# Search over thickness of a film with (11-20) faces for a set band gap of Cs2O (R-3m)

The question is which thickness of a film with (11-20) faces brings the band gap of Cs2O (R-3m) to 0.53 eV, within 0.01 eV. Calculations with PBE in VASP answer it. The set of possible settings is limited to 4.3, 6.4, 8.5 and 10.7 Å.

The search starts at 4.3 Å. The result is 0.74 eV.

The first setting lay at the edge of the range. The resulting value was too high. The search could only continue in one direction. It continued with 6.4 Å. The value there is 0.62 eV.

The last step went the right way, but not far enough. The next run goes further, to 10.7 Å. It gives 0.54 eV.

This is close enough to 0.53 eV. The search is complete.